At which biaxial strain in the (0001) plane would the mean nearest-neighbour distance of BeTe (wurtzite) come to 2.4014 Å, within 0.0020 Å? We answered this with PBEsol runs in VASP. Only the settings -2.25, -1.5, -0.75 and 0 % were accessible to the calculations.

The search began at 0 %, with a result of 2.4270 Å. Because stretching a crystal usually moves its atoms apart, and the value so far was too high, we moved to -0.75 %. It gave 2.4141 Å. A linear estimate from the last two runs put the target near -1.49 %, so we ran at -1.5 %, the closest setting available. It gave 2.4021 Å. That result lay close enough to the target of 2.4014 Å, so no further runs were made.